The task in this entry is to find, among 11 films that contain silicon, one whose work function is 4.81 eV within 0.03 eV. Each candidate is calculated separately with LDA in the unnamed plane-wave code. From earlier calculations, the candidates have the mean nearest-neighbour distances shown here.

```
candidate        crystal structure                    film  mean nearest-neighbour distance (Å)
WSiGe(010)                    Cmmm                  15.9 Å                                 2.57
Si2Pb3C(100)                 I-4m2                   6.2 Å                                 2.40
Pd2Si(10-10)                 P-62m                   5.6 Å                                 2.37
Ni4PdSi2Ge(100)                  –  9 Å, Pd at the surface                                 2.28
Ni2SiGe(100)                  P2_1                  18.2 Å                                 2.32
Si2Ge3C(100)                  Imm2                   5.5 Å                                 2.04
TaSiGe(0001)                     –  9 Å, Si at the surface                                 2.53
Ni3SiGe2(100)                    –  8 Å, Si at the surface                                 2.28
PdPtSi2(010)                Pmc2_1                  11.9 Å                                 2.38
NiPtSi2(110)                Pmc2_1                   8.8 Å                                 2.28
LaNiSi(110)                 I4_1md                   4.4 Å                                 2.36
```

I choose candidates with the help of earlier results for films that contain silicon: in these, the mean nearest-neighbour distance and the work function mostly move in opposite directions, so a larger mean nearest-neighbour distance points to a smaller work function. LaNiSi(110) comes first and gives 3.20 eV. The result stays under the target, so the next candidate should have a smaller mean nearest-neighbour distance. For Si2Ge3C(100), with 2.04 Å, I get 5.11 eV. To bring the value down I take Ni4PdSi2Ge(100), whose mean nearest-neighbour distance of 2.28 Å is larger. It yields 5.10 eV. The value exceeds the target. Next comes Ni2SiGe(100), with a larger mean nearest-neighbour distance of 2.32 Å, and it gives 4.82 eV. This crystal fits 4.81 eV, and it ends the search after four runs.